Out of 12 crystals that contain scandium, we want the one with a band gap of 3.458 eV within 0.100 eV. The band gap comes from PBEsol calculations in VASP, done candidate by candidate.

The table below lists the mean nearest-neighbour distance of each candidate, taken from earlier calculations.

| candidate | mean nearest-neighbour distance (Å) |
|---|---|
| LaScCO (R3m) | 2.3945 |
| MgSc4ZnS8 (F-43m) | 2.4300 |
| YSc2TiO6 (P4/mmm) | 2.1377 |
| ScSbTe2S (Pm) | 2.7084 |
| ScNbO4 (P2_1) | 2.0002 |
| Sc2Al2InN5 (C2/m) | 2.0995 |
| Y2Sc2GaIn2N7 (Imm2) | 2.2539 |
| YSc2AlN4 (Cmme) | 2.1982 |
| YScGa2O6 (R3) | 2.0112 |
| ScTiRu2 (P4/mmm) | 2.6863 |
| ScIn2BN4 (C2/m) | 2.0476 |
| Y3Sc2GaN6 (P3m1) | 2.2997 |

Earlier results for crystals that contain scandium show that those with a larger mean nearest-neighbour distance mostly have a smaller band gap. We use this to guide the choice among the candidates. For Sc2Al2InN5, the first candidate, the band gap is 1.705 eV. That is too low, so next we take a crystal with a smaller mean nearest-neighbour distance: YScGa2O6, whose mean nearest-neighbour distance is 2.0112 Å. It gives 3.478 eV. This is close enough to the target of 3.458 eV, and the search ends with this crystal after two runs.